For V2Cd2O7 (C2/m), we search for the biaxial strain in the (001) plane that brings the volume per atom to 13.65 Å³, accepting any result within 0.02 Å³. All runs use PET-MAD-S 1.6 in UPET. Runs are available at -3.6, -2.4, -1.2 and 0 % and at no other settings.

A first calculation at 0 % returns 14.05 Å³. The value obtained so far is too high. Since stretching a crystal usually gives it more volume, the next run uses -1.2 %, which gives 13.92 Å³.

At -3.6 %, the available setting closest to the linear estimate of -3.7 % from the last two runs, the result is 13.65 Å³. This is within the tolerance, so the search is complete.